Finding the thickness of a film with (11-20) faces at which Ga2SbAs (P3m1) reaches a target mean nearest-neighbour distance

The aim of this numerical experiment is to find the thickness of a film with (11-20) faces at which the mean nearest-neighbour distance of Ga2SbAs (P3m1) reaches 2.505 Å, within 0.001 Å, using MACE-MPA-0 calculations in MACE. Runs are available at 4.2, 6.3, 8.4 and 10.6 Å and at no other setting.

The first run, at 8.4 Å, gives 2.516 Å. Because the value is too high and the direction of the change is not yet known, a second calculation is carried out at 10.6 Å, giving 2.519 Å. The previous step led in the wrong direction. We therefore continue at 6.3 Å, on the opposite side, where the result is 2.505 Å. With this value inside the tolerance, the search is complete after three runs.

The complete sequence of runs, from the first to the last, is given in the following table.

```
thickness (Å)  mean nearest-neighbour distance (Å)
8.4                                          2.516
10.6                                         2.519
6.3                                          2.505
```